At which share of Al replaced by Sb does the distance to the site's neighbours of Al2Cu (I4/mcm) reach 3.064 Å, within 0.006 Å? Calculations with MACE-MPA-0 in MACE answer the question. Calculations are available only at 0, 3.12, 6.25 and 25 %.

Starting at 0 %, the result is 2.945 Å.

At the first setting, which lies at the edge of the range, the value was too low. The search continues on the only side left, with 6.25 %, and the result is 3.049 Å.

Going further in the same direction, the next run is at 25 %, which gives 3.078 Å.

The search ends without a match. Between 6.25 % and 25 %, two adjacent settings, the result crosses the target of 3.064 Å, although neither comes within the tolerance. Of the two, 25 % comes closest with 3.078 Å. Interpolating linearly gives a setting of about 15.9 %.